# Pressure as a means to set the elastic constant C12 of MoB2 (P6/mmm)

The aim here is to find the pressure that gives MoB2 (P6/mmm) an elastic constant C12 of 167.37 GPa, within 2.00 GPa. All runs use PBEsol, in VASP 6.6.1. The available runs are limited to 0, 5, 10, 15 and 20 GPa.

The search starts at 0 GPa. This gives 142.16 GPa. The opening run used the extreme setting at one end. Its result was too low. So the search moves inward to 5 GPa. This gives 154.48 GPa. A linear estimate from the last two runs puts the target near 10.2 GPa. The closest available setting is 10 GPa, which gives 166.74 GPa. This is within the tolerance. The search ends here.